The aim is to identify which of 14 sheets that contain selenium has an electron affinity of 4.578 eV, within 0.050 eV. The electron affinity is calculated for one candidate at a time, using PBE+D3(BJ) in the unnamed code. For all candidates, the mean nearest-neighbour distance has already been calculated. The values are collected below.

```
candidate                  form  mean nearest-neighbour distance (Å)
Pt3Se4S2               2 layers                               2.4501
PtSnSe2S2          single layer                               2.4782
MoSeS              single layer                               2.4421
As2Se3                 3 layers                               2.5322
HfSn2SeS5          single layer                               2.5691
GaIn2Se3               2 layers                               2.5293
Ga3SeS2            single layer                               2.3689
InSe       parallel, Se over In                               2.6610
Hf3SeS5            single layer                               2.5535
Re3Se4Cl               2 layers                               2.4796
ZrPtSe4            single layer                               2.5814
Zr2HfSe6           single layer                               2.6780
TiPtSnSe6          single layer                               2.5475
WSe2                   2 layers                               2.5355
```

The selection of candidates is guided by earlier results for sheets that contain selenium, in which a larger mean nearest-neighbour distance mostly goes with a larger electron affinity.

1. The search begins with Re3Se4Cl. Its electron affinity is calculated to be 5.155 eV.
2. As the result is too high, a candidate with a smaller mean nearest-neighbour distance is taken next. For Ga3SeS2 (2.3689 Å), the calculation gives 3.827 eV.
3. A linear estimate from the two most recent results puts the target near a mean nearest-neighbour distance of 2.4315 Å. The nearest remaining candidate is MoSeS (2.4421 Å), which yields 3.961 eV.
4. Since the result falls short of the target, the next candidate should have a larger mean nearest-neighbour distance. PtSnSe2S2, at 2.4782 Å, is selected and yields 4.692 eV.
5. The straight line through the two latest results reaches the target at a mean nearest-neighbour distance near 2.4726 Å. Pt3Se4S2, whose mean nearest-neighbour distance of 2.4501 Å is the closest among those left, gives 4.604 eV.

This crystal meets the criterion, and no further candidates need to be examined.